Determination of the strain along [0001] under uniaxial stress that yields a target volume per atom in TiTaC2 (R-3m)

For TiTaC2 (R-3m), the strain along [0001] under uniaxial stress is sought that yields a volume per atom of 10.688 Å³, with a tolerance of 0.008 Å³. Answers are obtained from PET-OMat-S calculations carried out with UPET 0.3.1. The available runs are restricted to settings of -1, 0, +1 and +2 %.

A first calculation is made at 0 %, giving 10.744 Å³.

The value obtained so far is too high. Since stretching a crystal usually gives it more volume, the next run used −1 %, which gave 10.688 Å³. This value lies within the tolerance, and the search therefore ends after two runs.